Among 12 crystals that contain tantalum, we look for one whose formation energy lies within 0.040 eV/atom of −1.053 eV/atom. The calculations use GPAW at the PBE+D3(BJ) level, one candidate at a time. For reference, the table below lists the mean nearest-neighbour distance of every candidate, taken from earlier calculations.

| candidate | structure | mean nearest-neighbour distance (Å) |
|---|---|---|
| TaNb3Se4S4 | P3m1 | 2.5175 |
| TaPtAs2Br2 | Pm | 2.5814 |
| TaGaCl8 | P2 | 2.2530 |
| YTaBr8 | P2 | 2.5533 |
| Hf3Ta2Se4S6 | P3m1 | 2.5448 |
| Ta2ReMoSe8 | P3m1 | 2.5558 |
| TaMo3S8 | P-6m2 | 2.4167 |
| TaWTe4 | Cm | 2.7299 |
| Ta2WMoS8 | Cm | 2.4221 |
| Ta3NbS8 | Pmm2 | 2.4632 |
| ZrTaS4 | P2/m | 2.4833 |
| TaSnS4 | P-6m2 | 2.5351 |

The search draws on a trend seen in earlier results for crystals that contain tantalum, where a larger mean nearest-neighbour distance mostly comes with a higher formation energy. For the first candidate, TaGaCl8, the result is −1.351 eV/atom. The last result is short of the target, so the search moves to TaMo3S8, which has a larger mean nearest-neighbour distance (2.4167 Å). It returns −1.048 eV/atom. With this result inside the tolerance, the crystal sought has been found.